**Finding the strain along [1-100] under uniaxial stress that gives Al2O3 (R-3c) the wanted basal-plane lattice thermal conductivity at 300 K**

The aim is to find the strain along [1-100] under uniaxial stress at which Al2O3 (R-3c) reaches a basal-plane lattice thermal conductivity at 300 K of 31.0 W/(m K), to within 0.4 W/(m K). We use r2SCAN calculations, run in the unnamed plane-wave code. The workflow supports runs at -1.5, 0, +1.5 and +3 % and at no other settings.

At 0 %, the first run gives 35.0 W/(m K). Too high so far. Since one run gives no direction, we add a run at +3 % and get 27.6 W/(m K).

A linear estimate based on the last two runs gives about +1.6 %. The closest available choice is +1.5 %, which yields 31.2 W/(m K). This meets the target of 31.0 W/(m K) within the tolerance, so no further runs are needed.